Calculations with LDA in VASP 6.6.1 were made one candidate at a time to find which of 10 crystals of space group P6_3/mmc that contain oxygen had a mean nearest-neighbour distance of 2.002 Å, with a tolerance of 0.010 Å.

Already known for all candidates was the mean atomic mass, as shown in the following table.

```
candidate	mean atomic mass (u)
NaNbO2	36.97
LiAlO2	16.48
LiInO2	38.44
NaTaO2	58.98
InFeO3	43.73
ScInO3	41.55
ScGaO3	32.54
InCuO2	52.59
GaCuO2	41.32
LiGaO2	27.17
```

Among crystals of space group P6_3/mmc that contain oxygen, a higher mean atomic mass had mostly gone with a larger mean nearest-neighbour distance in earlier results. The choice of candidates followed this trend. Starting with GaCuO2, the calculation gave 1.862 Å. This was too low, so a crystal with a higher mean atomic mass was taken next: InCuO2, whose mean atomic mass was 52.59 u. It gave 1.894 Å. The value lay below the target. The next candidate therefore had a higher mean atomic mass: NaTaO2, with 58.98 u, which gave 2.168 Å. At this stage the search was ended, having found no crystal that met the requirement. The guiding rule, applied to the results so far, called for a mean atomic mass between 52.59 u and 58.98 u. The untried candidates were examined and none lay within those bounds. InCuO2 had given the nearest result, with 1.894 Å.